We look for the biaxial strain in the (001) plane that brings the volume per atom of Au2PbP2 (Cmcm) to 21.54 Å³, allowing a deviation of 0.04 Å³. Each run uses vdW-DF-cx in SIESTA 5.4.2. The available settings are -1.5, -0.75, 0, +0.75 and +1.5 %, and no other values can be run.

We start at -0.75 %. The result is 20.84 Å³. It is known that stretching a crystal usually gives it more volume. Since the value so far is too low, this points the search toward +0.75 %, and that setting gives 21.28 Å³. A straight line through the last two runs reaches the target at about +1.64 %. The nearest available setting is +1.5 %, which gives 21.51 Å³. The search is therefore complete after three runs, with the result within the tolerance.